For CaCO3 (Pnma), we seek the biaxial strain in the (010) plane that brings the minimum direct gap to 5.40 eV, allowing a deviation of 0.01 eV. The values come from VASP 6.6.1 calculations with r2SCAN. For the structures themselves, a prior relaxation with PBE was used. Calculations are available at -1, 0, +1 and +2 % and at no other settings.

The search opens with a run at 0 %, which gives 5.37 eV. With only one value, and that one below the target, the direction of the next step is not yet known. A run at +1 % is therefore added, giving 5.33 eV.

Fitting a straight line to the last two runs gives an estimate of about −0.8 % for the target. With −1 % as the nearest available setting, the result is 5.40 eV. The target of 5.40 eV is thereby met within the tolerance, after three runs in all.